**Crystals of space group Cmmm screened for a target density**

From a set of 10 crystals of space group Cmmm, a crystal with a density of 5.70 g/cm³ (tolerance 0.20 g/cm³) is sought. The calculations are carried out with PET-OMAD-S in UPET, for one candidate at a time.

The following table lists the candidates together with their mean atomic mass, which is already known.

```
candidate	mean atomic mass (u)
Ti6TaNbSi8	49
IrWO4	73
Te	128
YOs2ReSi2	119
SrCaPd4P4	68
W2TeO9	53
Ti4CN3	31
ZrTi2GeO8	32
ZrHfSi2	81
SnPb3Se2S2	120
```

Previous results for crystals of space group Cmmm suggest that the density is mostly higher when the mean atomic mass is higher, and the candidates are chosen accordingly. The first candidate is SrCaPd4P4, whose density comes out as 6.73 g/cm³. Too high, so Ti6TaNbSi8 is tried next, with a lower mean atomic mass of 49 u. Its result is 5.60 g/cm³. This lies within the tolerance around the target of 5.70 g/cm³, so this crystal is the one sought. The search required two runs.